**Finding the pressure for a set lattice parameter a in ScPdSb (half-Heusler)**

At which pressure does the lattice parameter a of ScPdSb (half-Heusler) come to 6.40 Å, within 0.01 Å? Calculations with optB88-vdW in CP2K answer this. Only the settings 0, 1.5, 3 and 6 GPa are available for this search.

Starting at 3 GPa, the calculation gives 6.34 Å. The value so far is too low. Since pressure usually shortens the lattice parameters, the search moves to 1.5 GPa, which gives 6.37 Å. A straight line through the last two runs reaches the target at about 0.0 GPa. The nearest available setting is 0 GPa, and it gives 6.40 Å. The value falls within the tolerance of the target, which ends the search.

The table below lists every run described above, in the order of execution.

```
pressure (GPa),a (Å)
3,6.34
1.5,6.37
0,6.40
```